The ionisation energy of films that contain aluminium: a search for a given value

Calculations with PBEsol in the unnamed plane-wave code were made, one candidate at a time, to find which of 17 films that contain aluminium reached an ionisation energy of 6.88 eV, within 0.04 eV.

The band gap of each candidate was already known from earlier calculations and is listed below.

| candidate | crystal structure | film | band gap (eV) |
|---|---|---|---|
| AlInCu2O4(10-10) | P-3m1 | 5.3 Å | 0.69 |
| Al2SbP(11-20) | P3m1 | 10.2 Å | 0.91 |
| Al2CuAsSe2(100) | I-4m2 | 3.9 Å | 0.90 |
| TaAlO4(001) | C2/m | 6.1 Å | 4.37 |
| AlAgS2(11-20) | P3m1 | 8.7 Å | 1.42 |
| Al2Ga3As5(11-20) | R3m | 6.0 Å | 0.16 |
| Al2GaIn2P5(11-20) | R3m | 4.0 Å | 1.93 |
| Al2GaIn3N6(010) | Cm | 5.0 Å | 0.59 |
| Al3Ga2SbAs4(11-20) | R3m | 4.1 Å | 1.60 |
| AlGa4SbAs4(010) | Cm | 4.1 Å | 1.47 |
| AlP(10-10) | wurtzite | 10.0 Å | 1.75 |
| AlN(110) | zinc blende | 15.5 Å | 2.77 |
| Sr3Al2O6(101) | I4/mmm | 3.7 Å | 2.71 |
| Al2In3As5(11-20) | R3m | 4.2 Å | 1.65 |
| AlIn2SbP2(100) | Imm2 | 8.4 Å | 0.94 |
| AlGa4InAs6(010) | Cm | 18.2 Å | 0.76 |
| Al3InAs4(010) | Cm | 4.1 Å | 1.93 |

The choice was guided by earlier results for films that contain aluminium, in which a larger band gap mostly went with a higher ionisation energy.

The calculation for AlGa4InAs6(010), the first candidate, gave 5.00 eV.

The value fell short of the target, and TaAlO4(001), whose band gap of 4.37 eV was larger, was calculated next. It gave 6.88 eV.

This crystal met the target within the tolerance, which concluded the search after two runs.